Calculations with MACE-MPA-0 in MACE 0.3.16 were run on 11 crystals of two elements, one at a time, to find one whose shear modulus reached 106 GPa within 2 GPa. The mean nearest-neighbour distance of each candidate was already known from earlier calculations:

```
candidate           mean nearest-neighbour distance (Å)
TaPt2 (I4/mmm)                                     2.76
CoAg3 (R-3m)                                       2.78
LiPt3 (Cu3Au type)                                 2.73
TiAs (rock salt)                                   2.57
Al3Mo (I4/mmm)                                     2.64
CaGe2 (R-3m)                                       2.74
CoCu3 (C2/c)                                       2.49
Ni2Cu3 (Immm)                                      2.51
Fe2Pd (C2/c)                                       2.58
InPd (CsCl type)                                   2.85
HfO2 (Pa-3)                                        2.11
```

Among crystals of two elements, a larger mean nearest-neighbour distance had mostly gone with a lower shear modulus in earlier results. The search was steered by this.

Run 1 was on LiPt3. The shear modulus came to 78 GPa.

Below target, so the search went to Ni2Cu3, whose mean nearest-neighbour distance of 2.51 Å is smaller. Result: 60 GPa.

The run on Ni2Cu3 did not follow the rule of thumb and took the result away from the target. Other factors besides the mean nearest-neighbour distance were at work. The search went on. Since the value was too low, the next candidate needed a smaller mean nearest-neighbour distance. HfO2, at 2.11 Å, was run and gave 105 GPa.

The value fell within the tolerance, so the search ended with this crystal.